# Selecting from crystals that contain magnesium by effective hole mass

Calculations with vdW-DF in SIESTA 5.4.2, done for one candidate at a time, are used to find which of 10 crystals that contain magnesium has an effective hole mass of 1.1 mₑ, within 0.1 mₑ. The crystal structures were relaxed with PBE before these calculations. Listed below is the band gap for each candidate, as found in earlier calculations.

\begin{tabular}{lrr}
\hline
candidate & structure & band gap (eV) \\
\hline
MgZn2CdSe2S2 & P-42m & 1.7 \\
Y4MgZnSe8 & F-43m & 0.9 \\
MgMnTe2 & Pmn2\_1 & 0.7 \\
MgZn2CdSe4 & P-42m & 1.5 \\
Mg9Zn2CdO12 & C2/m & 3.0 \\
MgZn2CdS4 & P-42m & 2.3 \\
MgZn2CdSe2S2 & Cmm2 & 1.7 \\
MgCdGe2O6 & R3 & 2.3 \\
MgZn2O3 & Imm2 & 1.8 \\
Mg9ZnCd2O12 & C2/m & 2.7 \\
\hline
\end{tabular}

Earlier results for crystals that contain magnesium show that those with a larger band gap mostly also have a larger effective hole mass. This guides the choice of candidates.

Starting with MgMnTe2, the calculation gives 0.4 mₑ.

Too low. Moving to a larger band gap, the next choice is MgZn2CdSe2S2 (P-42m) (1.7 eV), which yields 0.4 mₑ.

The next candidate, MgZn2CdS4, has a larger band gap (2.3 eV), as the last result was too low. It gives 0.5 mₑ.

Since the result is too low, the next candidate has a larger band gap. Mg9Zn2CdO12, with 3.0 eV, gives 1.1 mₑ.

The target of 1.1 mₑ is met within the tolerance by this crystal, and no further candidates are needed.